This memo tracks a search: for HfSi3GeSnN8 (Pm), what pressure brings the mean nearest-neighbour distance to 1.791 Å within 0.001 Å? Each run uses PET-MAD-S 1.6 in UPET 0.3.1. The settings available for runs are 0, 1.5, 3, 4.5 and 6 GPa, and only those.

We start at 3 GPa and get 1.787 Å. So far the result is too low. We know that pressure usually brings the atoms closer together, so that points to 1.5 GPa as the next setting. It gives 1.791 Å. Good enough: it is inside the tolerance band around 1.791 Å, so no further runs are needed.